**CdHg4Te5 (I-4m2): the biaxial strain in the (001) plane required for a given mean nearest-neighbour distance**

The biaxial strain in the (001) plane at which the mean nearest-neighbour distance of CdHg4Te5 (I-4m2) reaches 2.8254 Å, within 0.0010 Å, was determined by calculations with r2SCAN in VASP. Calculations are restricted to the settings -3.6, -2.4, -1.2 and 0 %, and no others can be run.

The search was started at 0 %, where 2.8458 Å was obtained. So far the value is too high. The next setting, −2.4 %, was picked on the side indicated by the fact that stretching a crystal usually moves its atoms apart, and it gave 2.8320 Å.

A linear estimate from the last two runs puts the target at about −3.5 %, so the nearest setting available, −3.6 %, was used next. It gave 2.8254 Å. This agrees with the target of 2.8254 Å within the tolerance. In total, three runs were made.

The runs referred to above are summarised in the following table, in the order in which they were performed.

```
strain (%)  mean nearest-neighbour distance (Å)
0                                        2.8458
−2.4                                     2.8320
−3.6                                     2.8254
```